Searching crystals of space group Amm2 for a given maximum zone-centre phonon frequency without LO shift

Task: among 15 crystals of space group Amm2, identify one whose maximum zone-centre phonon frequency without LO shift is 394.35 cm⁻¹ to within 20.00 cm⁻¹. The maximum zone-centre phonon frequency without LO shift is obtained with PET-MAD-S 1.6 calculations in UPET, one crystal at a time. The following table lists the mean nearest-neighbour distance for each candidate, taken from earlier calculations.

| candidate | mean nearest-neighbour distance (Å) |
|---|---|
| Mg5ZnBiAsP2 | 2.5002 |
| Al2W2BC | 2.1519 |
| Ta3VS10 | 2.2356 |
| Pd2Pt4Si3 | 2.4374 |
| AlGa3SbP3 | 2.4025 |
| CaZrGa2Pb2 | 2.8884 |
| Hf2TiMoN2 | 2.0912 |
| HfTi8 | 2.7178 |
| W3MoO12 | 1.8071 |
| Mg3Cu5 | 2.5780 |
| BaLaAuSi3 | 2.6986 |
| W2SiGe3 | 2.6458 |
| Al3InSb4 | 2.6898 |
| ZrHf3N2 | 2.2231 |
| TiTaAl4 | 2.7170 |

In earlier results for crystals of space group Amm2, the mean nearest-neighbour distance and maximum zone-centre phonon frequency without LO shift mostly move in opposite directions, a larger mean nearest-neighbour distance going with a lower maximum zone-centre phonon frequency without LO shift. This shapes the choice. The calculation for TiTaAl4, taken first, gives 363.56 cm⁻¹. Too low. We therefore take Al3InSb4, whose mean nearest-neighbour distance is smaller (2.6898 Å), and obtain 320.41 cm⁻¹. For Al3InSb4 the value moved the wrong way, so the mean nearest-neighbour distance is clearly not the only factor. The search carries on. Since the value falls short of the target, we choose a smaller mean nearest-neighbour distance: Mg3Cu5 (2.5780 Å), which gives 294.34 cm⁻¹. Contrary to the rule of thumb, Mg3Cu5 took the result further from the target. The mean nearest-neighbour distance alone does not decide the matter, and we go on. Since the value falls short of the target, we choose a smaller mean nearest-neighbour distance: Pd2Pt4Si3 (2.4374 Å), which gives 389.72 cm⁻¹. The result agrees with the target of 394.35 cm⁻¹ within the tolerance, so this is the crystal sought.